The question is which of 12 crystals of three elements has an isotopically pure lattice thermal conductivity at 300 K of 20.25 W/(m K), within 0.80 W/(m K). I calculated the isotopically pure lattice thermal conductivity at 300 K for one candidate at a time, with PBEsol in the unnamed code. I looked up the Debye temperature for each candidate in earlier calculations. The table below lists them.

```
candidate	elastic Debye temperature (K)
Ba3SeS2 (P-3m1)	238.13
Ga2In3N5 (Imm2)	445.80
LaLuO3 (P-6m2)	313.77
In3Sb2P (Imm2)	217.89
Ga2In5Sb7 (R3m)	205.48
SiGePb (C2/m)	232.51
Ga5SbAs4 (Imm2)	312.92
Ga2In5P7 (R3m)	320.47
Al5Sb3P2 (R3m)	340.68
Ga2In5As7 (R3m)	253.71
CdSnAs2 (I-42d)	225.48
CuPSe (Pnma)	294.49
```

For crystals of three elements, earlier results link the two properties. Those with a higher Debye temperature mostly have a higher isotopically pure lattice thermal conductivity at 300 K. I picked candidates on that basis.

The first candidate is CuPSe. Its isotopically pure lattice thermal conductivity at 300 K comes out as 6.81 W/(m K).

The result is below the target. I moved to a crystal with a higher Debye temperature, Al5Sb3P2 with 340.68 K. It comes out at 20.55 W/(m K).

This is the one. The search among the crystals stops here.